Tuning the density of H4CSN2 (P2_1/c) by pressure

At which pressure does H4CSN2 (P2_1/c) reach a density of 1.380 g/cm³, within 0.020 g/cm³? We answer this with rVV10 calculations in VASP. Any run has to use one of 0, 2, 4 and 8 GPa.

A first run at 8 GPa returns 1.776 g/cm³. It is known that pressure raises the density. As the current value is too high, the search moves to 4 GPa and obtains 1.620 g/cm³. A straight line through the last two runs reaches the target at about −2.2 GPa. The nearest available setting is 0 GPa, which gives 1.376 g/cm³. After three runs, 0 GPa gives 1.376 g/cm³, which meets the target of 1.380 g/cm³.